Problem: at which share of Se replaced by Te does the lattice parameter b of Ta2PdSe3S3 (single layer) reach 19.0746 Å, within 0.0200 Å? Calculations with PBE in VASP 6.6.1 answer this. Runs can be carried out at 0, 33.3, 66.7 and 100 % and at no other setting.

At 66.7 %, the first run yields 18.9472 Å. Since the value is below the target and one run gives no direction, the next run is at 33.3 %. The result is 18.7333 Å. The linear estimate from the last two runs is about 87 %. The next run is at the nearest setting, 100 %, and gives 19.0823 Å. The deviation from the target 19.0746 Å is within the tolerance. The search ends here.